The aim is the strain along [1-100] under uniaxial stress at which HfWSiC (R3m) has a uniaxial stress of -2.0 GPa, within 0.4 GPa. Runs with MACE-MPA-0 in MACE are used to find it. The available settings are limited to -2, -1, +1 and +2 %.

A first calculation at +1 % yields 2.0 GPa.

So far the value was too high. The next setting, -2 %, lies on the side indicated by the fact that more stretching needs more tensile stress. Its result was -4.3 GPa.

By a straight line through the two latest values, the target lies at about -0.9 %. At -1 %, the nearest setting, the result is -2.1 GPa.

This lies within the tolerance of the target, so the search ends.

The table below lists all runs described above, in the order in which they were made.

| strain (%) | uniaxial stress (GPa) |
|---|---|
| 1 | 2.0 |
| -2 | -4.3 |
| -1 | -2.1 |